A search for a target density of Co3Pt2Si10 (I4/mmm) by adjusting the biaxial strain in the (100) plane

Using PBEsol in VASP 6.6.1, we search for the biaxial strain in the (100) plane that gives Co3Pt2Si10 (I4/mmm) a density of 6.94 g/cm³, within 0.01 g/cm³. At settings other than -1.5, -1, -0.5 and 0 %, no runs could be done.

We start at 0 %, which gives 6.83 g/cm³. Up to this point the value was too low. It is known that stretching a crystal usually lowers its density, so the search moved to -0.5 % and obtained 6.87 g/cm³. The last two runs give a linear estimate of about -1.38 %. The nearest setting to this is -1.5 %, where the result is 6.94 g/cm³. This is within the tolerance, so the search ended after three runs.